The question addressed here is which of 11 crystals that contain phosphorus has a volume per atom of 26.673 Å³, within 0.300 Å³. The volume per atom is calculated with PBEsol in VASP, one candidate at a time.

For all candidates, the mean atomic mass is available beforehand. The values are as follows.

| candidate | structure | mean atomic mass (u) |
|---|---|---|
| Al4In2Sb4AsP | Cm | 78 |
| Al2In2As3P | Fmm2 | 67 |
| Ag3PO3 | R3c | 58 |
| Mg2SiGeP4 | I-4 | 34 |
| La3BePS4 | P-43m | 65 |
| In3AsP2 | Pmn2_1 | 80 |
| GaIn5SbP5 | P3m1 | 77 |
| SnP3 | R-3m | 53 |
| AlGaAsP | Pmm2 | 51 |
| Al4As2PN | Cm | 38 |
| GaIn4As4P | R3m | 86 |

For crystals that contain phosphorus, earlier results indicate that the volume per atom is mostly larger where the mean atomic mass is higher. The choice of the next candidate follows this.

1. A first calculation for Al4As2PN yields 18.508 Å³.
2. With the value too low, Al2In2As3P is chosen next for its higher mean atomic mass of 67 u. Its result is 24.688 Å³.
3. A straight line through the last two results puts the target at a mean atomic mass of about 76 u. GaIn5SbP5 comes nearest among those left, at 77 u. It gives 25.904 Å³.
4. As the value falls short of the target, the next candidate is chosen with a higher mean atomic mass. This is In3AsP2 (80 u), which yields 26.305 Å³.
5. This is too low, so a crystal with a higher mean atomic mass is taken next: GaIn4As4P, whose mean atomic mass is 86 u. It gives 26.546 Å³.

The search is complete, since this crystal meets the target, 26.673 Å³.